## Identifying a crystal with a set density among crystals that contain niobium

The aim is a density of 8.060 g/cm³ (within 0.100 g/cm³) among 11 crystals that contain niobium. PBE+D3(BJ) calculations in GPAW treat one candidate at a time.

The table below lists the known mean atomic mass of every candidate.

| candidate | structure | mean atomic mass (u) |
|---|---|---|
| NbWMo2S8 | P3m1 | 60.43 |
| Ti2NbSe6 | C2/m | 73.61 |
| Nb2Mo2Te3Se5 | Pm | 96.28 |
| NbMo3Se5S3 | Pm | 72.65 |
| NbW3Se4S4 | P-6m2 | 90.71 |
| Nb2O5 | C2/c | 37.97 |
| NbWSe3S | P3m1 | 90.95 |
| NbW3Se4S4 | P3m1 | 90.71 |
| NbPt2Se6 | C2/m | 106.32 |
| NbReSeS3 | P3m1 | 75.71 |
| Nb2W2TeSe7 | P3m1 | 102.82 |

Among crystals that contain niobium, a higher mean atomic mass has mostly gone with a higher density in earlier results. The choice of candidates follows this trend.

1. We begin with Nb2O5, obtaining 5.240 g/cm³.
2. Since the value is too low, NbW3Se4S4 (P3m1) is tried next, having a higher mean atomic mass of 90.71 u. It yields 7.997 g/cm³.

Matching the target of 8.060 g/cm³, this crystal is the one sought, found after two runs.